Locating the pressure at which SnO2 (rutile) reaches a target volume per atom

The question here is at which pressure the volume per atom of SnO2 (rutile) reaches 11.70 Å³, within 0.05 Å³. We answer it with r2SCAN calculations in the unnamed plane-wave code. Keep in mind that calculations can be run only at -2, -1, 0, 1.8, 4.2, 9, 18, 30, 45 and 60 GPa, so the answer has to be one of these settings.

We start at 0 GPa and obtain 12.09 Å³. The result so far is too high, and pressure lowers the volume per atom. On that basis the search continues with 1.8 GPa, which returns 11.98 Å³. Following a straight line through the last two runs leads to roughly 6.4 GPa. The closest available setting, 4.2 GPa, yields 11.85 Å³. The last two points, joined by a straight line, suggest about 7.0 GPa. We take the nearest available setting, 9 GPa, which gives 11.61 Å³. No setting reaches the target of 11.70 Å³ within the tolerance. The neighbouring settings 4.2 GPa and 9 GPa give results on either side of it, but neither is close enough. The closest is 9 GPa, with 11.61 Å³. A straight line between the two results reaches the target at about 7.2 GPa.